**Finding a given band gap among crystals that contain phosphorus**

Which of 10 crystals that contain phosphorus comes to a band gap of 7.589 eV, give or take 0.200 eV? To find out, HSE06@PBE calculations in GPAW 26.7.0 are run for one candidate at a time. Structural relaxation was done separately, with r2SCAN, prior to the calculations reported here. The following table lists the candidates with the mean atomic mass of each, taken as known.

| candidate | mean atomic mass (u) |
|---|---|
| P2O5 (Fdd2) | 20 |
| P2S5 (Fdd2) | 32 |
| Li3P (P6_3/mmc) | 13 |
| Ga3AsP2O12 (C2) | 30 |
| Mg2P2O7 (C2/m) | 20 |
| CdSiP2 (I-42d) | 51 |
| RbSn2P3O12 (R-3) | 34 |
| Ga3In3AsP5 (P3m1) | 65 |
| SrCa2P2O8 (R-3m) | 28 |
| Ga2InSbAsP (Cm) | 80 |

Earlier results for crystals that contain phosphorus show that those with a higher mean atomic mass mostly have a smaller band gap, and this guides the choice of candidates. First to be calculated is Ga3In3AsP5, which comes out at 1.334 eV. The value is too low, which points to a lower mean atomic mass. The next choice, P2O5 at 20 u, yields 7.847 eV. That is too high, so a crystal with a higher mean atomic mass is chosen next: SrCa2P2O8, whose mean atomic mass is 28 u. It gives 7.490 eV. The result lies within the allowed deviation from the target, and this crystal ends the search.